## Picking one of the crystals that contain niobium by its elastic constant C13

Which of 9 crystals that contain niobium has an elastic constant C13 of 148.7 GPa, give or take 3.0 GPa? To answer this, we calculate the elastic constant C13 of one candidate after another, using LDA in the unnamed code.

The following table shows the mean nearest-neighbour distance for each candidate, as obtained in earlier calculations.

| candidate | mean nearest-neighbour distance (Å) |
|---|---|
| NbPbS2 (P6_3/mmc) | 2.5514 |
| NaLiTaNbO6 (R3) | 1.9582 |
| Na2Li2TaNb3O12 (R3) | 1.9509 |
| LuNbSiGeO8 (I-4m2) | 1.7473 |
| LaNbSiGeO8 (I-4m2) | 1.7733 |
| Rb2TaNbO6 (P4/mmm) | 2.1601 |
| YNbSiGeO8 (I-4m2) | 1.7525 |
| ScNbSiGeO8 (I-4m2) | 1.7358 |
| NbSiC2 (P6_3mc) | 1.9408 |

We can guide the search with a trend seen in earlier results for crystals that contain niobium: where the mean nearest-neighbour distance is larger, the elastic constant C13 is mostly lower. We begin the search with Na2Li2TaNb3O12, obtaining an elastic constant C13 of 76.5 GPa. The result lies below the target. Following the rule of thumb, we pick a crystal whose mean nearest-neighbour distance is smaller, namely ScNbSiGeO8 (1.7358 Å), and obtain 157.2 GPa. A straight line through the last two results puts the target at a mean nearest-neighbour distance of about 1.7585 Å. Nearest remaining: YNbSiGeO8 (1.7525 Å), which gives 145.1 GPa. Because the value is below the target, we look for a smaller mean nearest-neighbour distance and take LuNbSiGeO8 (1.7473 Å). Its result is 149.4 GPa. This is the crystal we wanted, found after four runs.